To identify a crystal with a maximum zone-centre phonon frequency without LO shift of 701.25 cm⁻¹ (tolerance 20.00 cm⁻¹) among 8 crystals that contain tin, MACE-MPA-0 calculations were run in MACE for one candidate at a time. For each candidate, the volume per atom was already available from earlier calculations and is listed here.

| candidate | volume per atom (Å³) |
|---|---|
| MgAl2SnO6 (R32) | 9.9 |
| Li2Ga2CdSn (R3m) | 21.6 |
| AuPdSnBi (P3m1) | 23.5 |
| NiAu2Sn (Heusler) | 17.3 |
| SrSn2PbO6 (I-42m) | 13.8 |
| Zn4SnS5 (R-3m) | 18.0 |
| CoNiPd2Si2Sn2 (Pm) | 16.0 |
| NiCu4PdSn2 (Pmm2) | 14.4 |

For crystals that contain tin, previous results indicated that a larger volume per atom was mostly accompanied by a lower maximum zone-centre phonon frequency without LO shift. This trend was used to choose the next candidate.

A first calculation for Zn4SnS5 yielded a maximum zone-centre phonon frequency without LO shift of 272.60 cm⁻¹. The result was too low, so a crystal with a smaller volume per atom was chosen next: MgAl2SnO6, with a volume per atom of 9.9 Å³. It gave 705.25 cm⁻¹. This crystal was therefore the one sought, and the search ended.